Selecting a crystal from crystals of space group Amm2 that contain tin by its Debye temperature

To find which of 14 crystals of space group Amm2 that contain tin reaches a Debye temperature of 279.0 K within 10.0 K, the candidates are calculated in turn with MACE-MPA-0 in MACE 0.3.16.

Previous calculations have determined the mean nearest-neighbour distance of each candidate. These values are collected in the table below.

```
candidate,mean nearest-neighbour distance (Å)
SrTi2SnO6,1.983
SnPbBi2Cl2O4,2.497
Ni2Cu3AgSn2,2.632
KScSn2O6,2.111
La3Rh3SnSb2,2.925
TlSn2SbO6,2.131
Mn3CuAu2Sn2,2.783
Mn5NiGeSn,2.559
HfCd2Cu4SnS8,2.375
Li8ZrSnO8,1.981
Li8TiSnO8,1.934
Ge3SnPb3C,2.521
Ni3Cu3Sn2,2.572
Ca3Ti2SnO9,1.991
```

Among crystals of space group Amm2 that contain tin, a larger mean nearest-neighbour distance has mostly gone with a lower Debye temperature in earlier results. This trend guides the choice of candidates.

For the first candidate, KScSn2O6, the calculation gives 480.2 K. Because the value is too high, the search turns to Ni2Cu3AgSn2, which has a larger mean nearest-neighbour distance (2.632 Å). The calculation gives 274.4 K. The search is complete after two runs, because this crystal matches the target within the tolerance.